We have 9 crystals of space group P3m1 and want the one whose maximum atomic spin moment is 2.116 μB, give or take 0.060 μB. Using r2SCAN in Quantum ESPRESSO, we compute the maximum atomic spin moment candidate by candidate. The crystal structures had been relaxed beforehand, using PBEsol.

We start from known values. Earlier calculations give the following densities of states near the Fermi level:

```
candidate  DOS within 0.2 eV of the Fermi level (states/eV per atom)
TaNbCrN3                                                        0.37
Co3Cu4Pt                                                        0.46
ZnCd2CuO4                                                       0.33
VSiC2                                                           0.27
VFeC                                                            0.61
ZrVCN                                                           0.39
Co7Rh3                                                          0.84
TiVCN                                                           0.41
AlCo3Cu4                                                        0.45
```

Earlier results give a guide for crystals of space group P3m1: when the density of states near the Fermi level is higher, the maximum atomic spin moment is mostly larger as well.

Our first calculation, for ZnCd2CuO4, gives 0.561 μB. Below the target, so we choose VFeC, whose density of states near the Fermi level of 0.61 states/eV per atom is higher, and obtain 2.095 μB. This is the crystal we were looking for, found after two runs.